Task: find the biaxial strain in the (0001) plane at which the mean nearest-neighbour distance of MgZn (P6_3/mmc) reaches 2.791 Å, within 0.002 Å. Calculations with CHGNet 0.3.0 in the chgnet package answer this. Runs are possible only at -2, -1, 0, +1 and +2 %.

A first calculation at 0 % returns 2.781 Å. Current value: too low. It is known that stretching a crystal usually moves its atoms apart. Accordingly, +2 % comes next and gives 2.797 Å. Drawing a straight line through the last two results puts the target at about +1.2 %. The run at +1 %, the nearest setting, gives 2.790 Å. Here the search ends, since the result is within the tolerance.